Among 14 crystals that contain silicon, a crystal with a minimum direct gap of 1.9 eV within 0.1 eV is sought. The minimum direct gap is calculated for one candidate at a time, with revPBE+D3(BJ) in Quantum ESPRESSO. Structural relaxation had been carried out separately, with PBEsol, prior to these calculations.

Known values of mean atomic mass for all candidates are given in the following table.

```
candidate,mean atomic mass (u)
Si2GeN4 (P2_1/m),26.4
Si3N4 (P6_3/m),20.0
SiO2 (I4_1/amd),20.0
Si3SnO8 (Cmmm),27.6
SiO2 (P4_12_12),20.0
Zn4SiS6 (Cc),43.8
SiGeO4 (P2_1/c),27.5
SiGeO4 (I4_1md),27.5
SiGeO4 (P2_1),27.5
SiO2 (P3_121),20.0
SiC (R3m),20.0
Mg2SiGeO6 (Cm),24.5
SiO2 (rutile),20.0
SiO2 (P3_221),20.0
```

The choice is guided by earlier results for crystals that contain silicon, in which a higher mean atomic mass mostly came with a smaller minimum direct gap. Calculation of the first candidate, SiGeO4 (P2_1), yields 4.4 eV. With the result too high, Zn4SiS6 is calculated next, as its mean atomic mass of 43.8 u is higher. The value obtained is 1.9 eV. This is the crystal that was looked for. The search is concluded after two runs.